We want the strain along [100] under uniaxial stress at which the band gap of B2SbAs (Cm) reaches 0.515 eV, within 0.008 eV, and we find it with PBEsol calculations in VASP. We can only run calculations at 0, +1, +2 and +3 %, so those are the settings we have to work with.

The first run, at +3 %, gives 0.397 eV.

Starting at an end of the range, we get a value that is too low. That leaves one direction to search in. +1 % comes next and gives 0.512 eV.

We are within the tolerance now, so we can stop. In total it takes two runs.